Among 8 crystals that contain titanium, we look for one with a formation energy of −1.756 eV/atom, within 0.100 eV/atom. The formation energy is calculated with PBE using SIESTA, for one candidate after another. Each candidate's volume per atom has been calculated before, and the values are summarised below.

```
candidate   structure  volume per atom (Å³)
TiTa2NbO8        Imm2                11.741
ZrTiPb2O6         R3m                13.771
TiWSi2          P-6m2                15.081
Ti2TaRuSi4       Pmmm                14.752
Ca2ZrTiO6       Fm-3m                12.852
TiW2Si5Ge        I4mm                14.219
TiV3O8           Immm                10.158
TiMoC            P3m1                12.670
```

In earlier results for crystals that contain titanium, the volume per atom and the formation energy have mostly risen together, so that a larger volume per atom usually means a higher formation energy. We follow this pattern when choosing the next candidate. We begin with ZrTiPb2O6. Its formation energy comes out as −2.532 eV/atom. As the value falls short of the target, a crystal with a larger volume per atom is chosen next. This is TiWSi2, at 15.081 Å³, and the result is −0.274 eV/atom. A straight line through the last two results puts the target at a volume per atom of about 14.221 Å³. Of the remaining candidates, TiW2Si5Ge comes nearest, with 14.219 Å³, and gives −0.325 eV/atom. After three runs, it is worth taking stock. The rule behind the search, together with the values computed so far, places the wanted volume per atom between 13.771 Å³ and 14.219 Å³. None of the candidates left to try has a value in that interval, so the search stops at this point. Of the crystals computed, ZrTiPb2O6 came closest, at −2.532 eV/atom.